The task is to find, among 12 films that contain strontium, one with a minimum direct gap of 4.17 eV, to within 0.10 eV. Each candidate needs its own r2SCAN calculation in the unnamed plane-wave code.

We start from known values. The next table gives the mean nearest-neighbour distance of each candidate from earlier work.

```
candidate        crystal structure                    film  mean nearest-neighbour distance (Å)
RbSrCO3F(11-20)              P-6m2                   5.3 Å                                 1.84
KSrCO3F(11-20)               P-6m2                   5.2 Å                                 1.83
SrW2O6(010)                   C2/m                  17.6 Å                                 1.94
Ba2SrS3(001)                  Immm                  13.2 Å                                 3.04
SrCa4O5(010)                  C2/m                   3.4 Å                                 2.16
SrAlGaSe4(101)              P4/nbm                   7.2 Å                                 2.44
SrAgBiSe3(010)              P2_1/m                   6.3 Å                                 2.72
Sr2TiO4(100)                I4/mmm                   9.7 Å                                 2.09
SrMg2As2(11-20)              P-3m1                   8.8 Å                                 2.72
Sr2HfSnO6(100)                I4/m                  11.5 Å                                 2.12
BaSrO2(11-20)                    –  8 Å, Ba at the surface                                 2.40
Sr2ZrTiO6(100)                I4/m                   5.6 Å                                 2.01
```

Past results for films that contain strontium guide the search. In these crystals a larger mean nearest-neighbour distance mostly means a smaller minimum direct gap.

You start with SrAgBiSe3(010), which gives 1.20 eV.

Too low, so you choose KSrCO3F(11-20), whose mean nearest-neighbour distance is smaller at 1.83 Å. The calculation gives 4.24 eV.

The value is close enough to 4.17 eV, so this crystal is the answer.